### Finding the right share of Ge replaced by Sn for a chosen volume per atom in SiGe2C (Pmn2_1)

The question is simple: for which share of Ge replaced by Sn does the volume per atom of SiGe2C (Pmn2_1) come to 16.46 Å³, within a margin of 0.10 Å³? Calculations with PBEsol in GPAW supply the answer. Only certain settings are open to the calculations here, namely 0, 37.5, 50, 87.5 and 100 %.

At 100 %, the starting point, the result is 18.74 Å³. The search began at an extreme setting, and the result came out too high. That leaves settings on one side only. Trying 87.5 % next gives 18.27 Å³. The linear estimate from the two latest runs is about 39 %. Running at 37.5 %, the nearest possible setting, gives 16.43 Å³. That is within the tolerance, so the search stops here.